This section describes a search for the biaxial strain in the (0001) plane that brings the volume per atom of Ti6Si2B (P-62m) to 14.465 Å³, within 0.030 Å³. All runs use PBEsol in the unnamed plane-wave code. The set of admissible settings is restricted to -0.8, 0, +0.8 and +1.6 %.

The first run, at +1.6 %, gives 14.549 Å³. At this stage the result is too high. It is known that stretching a crystal usually gives it more volume. The search therefore moves to 0 %, where the calculated value is 14.279 Å³.

The straight line through the two latest results crosses the target at about +1.10 %. Accordingly, the next run is made at +0.8 %, the closest available setting. It gives 14.410 Å³. The target of 14.465 Å³ lies between the results for +0.8 % and +1.6 %, which are neighbouring settings, but neither result is within the tolerance. The closer of the two is +0.8 %, with 14.410 Å³. Linear interpolation between the two results places the target at about +1.12 %.

For reference, all runs described above are summarised below in chronological order.

| strain (%) | volume per atom (Å³) |
|---|---|
| 1.6 | 14.549 |
| 0 | 14.279 |
| 0.8 | 14.410 |